Calculations with PBE in the unnamed code are used to find, among 11 crystals that contain tin, one with an effective hole mass of 1.67 mₑ within 0.06 mₑ. Each calculation treats a single candidate.

For each candidate, the table below gives the minimum direct gap obtained in previous calculations.

```
candidate	structure	minimum direct gap (eV)
Ti2SnPb3O9	P4mm	2.4
GeSnTeSe	R3m	0.4
SrTi2SnO6	R32	1.4
Zr2Sn3O10	Cmmm	2.2
MgSnPb4Te6	P-3m1	0.6
CdSnPb4Te6	P-3m1	0.7
Mg2SiSnN4	I-4	2.3
GeSn2Te2Se	P3m1	0.4
KSn2Cl5	I4/mcm	3.1
HfSnPb2O6	P4mm	2.5
ZrHf2Si4SnO16	Immm	2.1
```

Within crystals that contain tin, those with a larger minimum direct gap have in earlier results mostly shown a larger effective hole mass. The next candidate is chosen with this in mind. HfSnPb2O6 is calculated first and gives 0.73 mₑ. The value lies below the target. Choosing a larger minimum direct gap, the next candidate is KSn2Cl5 at 3.1 eV, giving 1.69 mₑ. The crystal thus meets the target of 1.67 mₑ, and no further candidate is examined.